# Finding the biaxial strain in its plane that gives W2SeS3 (single layer) a chosen band gap

The task is to find the biaxial strain in its plane that brings the band gap of W2SeS3 (single layer) to 1.267 eV, within 0.030 eV. Each run is a PBEsol calculation in VASP 6.6.1. Only the settings 0, +0.75, +1.5 and +3 % are open to us.

The first run, at 0 %, gives 1.837 eV. The search starts at the edge of the range of settings. That first value is already too high. So every remaining candidate lies on one side. Next comes +0.75 %. The result is 1.759 eV.

Right direction, not yet far enough. The run at +1.5 % yields 1.639 eV. A linear estimate from the last two runs points to about +3.83 %. The closest setting we can use is +3 %. The result there is 1.276 eV. The result is close enough to 1.267 eV. The search is complete after four runs.